The question is which of 10 point defects in crystals that contain aluminium has a defect formation energy of 3.33 eV, within 0.30 eV. The defect formation energy is calculated with PET-OMat-S+D3(BJ) in UPET 0.3.1, for one candidate at a time.

The table below lists the outward shift of the neighbours of each candidate. These values come from earlier calculations.

| candidate | crystal structure | defect | mean outward shift of neighbours (Å) |
|---|---|---|---|
| GaAlAs2 | P3m1 | Ga vacancy (site 1 of 3), cell of 35 atoms | -0.2 |
| LaScAl2O6 | Imm2 | Sc-on-La antisite, cell of 40 atoms | -0.2 |
| Y6AlGaC2 | Fm-3m | Y vacancy, cell of 29 atoms | 0.1 |
| Al2InN3 | Cmc2_1 | In-on-Al antisite (site 1 of 2), cell of 24 atoms | 0.2 |
| ScAlN2 | P4/mmm | Sc vacancy, cell of 31 atoms | 0.0 |
| LuScAlInO6 | R3 | Al-on-Sc antisite, cell of 40 atoms | -0.1 |
| Al5GaSb4P2 | Cm | Sb vacancy (site 2 of 4), cell of 35 atoms | -0.4 |
| AlInCdO4 | R3m | In vacancy, cell of 27 atoms | 0.2 |
| Sc2AlInN4 | P2/m | Al-on-Sc antisite (site 2 of 2), cell of 32 atoms | -0.1 |
| Al2InAsP2 | P3m1 | As-on-Al antisite (next to 3 As and 1 P), cell of 54 atoms | 0.1 |

Earlier results for point defects in crystals that contain aluminium show that those with a larger outward shift of the neighbours mostly have a higher defect formation energy. This guides the choice.

1. The search begins with the As-on-Al antisite in Al2InAsP2, which gives 2.18 eV.
2. The value is too low. So the search moves to a larger outward shift of the neighbours. The next candidate is the In-on-Al antisite in Al2InN3 (0.2 Å), which gives 3.36 eV.

This meets the target of 3.33 eV: the In-on-Al antisite in Al2InN3 gives 3.36 eV. The search needed two runs.